MgAg (CsCl type): lattice parameter a against pressure

At which pressure does the lattice parameter a of MgAg (CsCl type) come to 3.1353 Å? The answer is found by calculations with PBE+D3(BJ) in VASP. A deviation of up to 0.0060 Å is accepted. Only the settings 0, 4, 8 and 12 GPa are available for runs.

The search starts at 0 GPa. The result is 3.2678 Å. The current value is too high. It is known that pressure usually shortens the lattice parameters. The search therefore moves to 4 GPa, which gives 3.2162 Å. A linear estimate from the last two runs puts the target near 10.3 GPa. The closest setting that can be used is 12 GPa. It gives 3.1390 Å. The result is close enough to the target. The search finishes after three runs.